For HfPtSe4 (P2/m), the biaxial strain in the (100) plane is sought at which the volume per atom equals 22.40 Å³ to within 0.04 Å³. The runs are done with PBE+D3(BJ) in GPAW. The available settings are limited to -3.6, -2.4, -1.2 and 0 %.

The first run, at −2.4 %, gives 21.79 Å³.

It is known that stretching a crystal usually gives it more volume. The value so far being too low, −1.2 % was chosen next and gave 22.09 Å³.

A linear estimate points to roughly 0.0 %, so the next run is at the nearest setting, 0 %. It gives 22.40 Å³.

The target of 22.40 Å³ is met within the tolerance, and the search is complete.